Search over pressure for a target lattice parameter a in BiFeO3 (R3c)

Sought here is the pressure that gives BiFeO3 (R3c) a lattice parameter a of 5.53 Å within 0.01 Å. The values come from PBE in GPAW. At settings other than 0, 5, 10, 15 and 20 GPa, no runs can be done.

Starting at 5 GPa yields 5.57 Å. Next is 15 GPa, chosen because pressure usually shortens the lattice parameters and the value so far is too high. It gives 5.50 Å. By a linear estimate, the target lies at about 10.7 GPa. Running at the nearest setting, 10 GPa, yields 5.53 Å. The target of 5.53 Å is met within the tolerance, and the search is complete after three runs.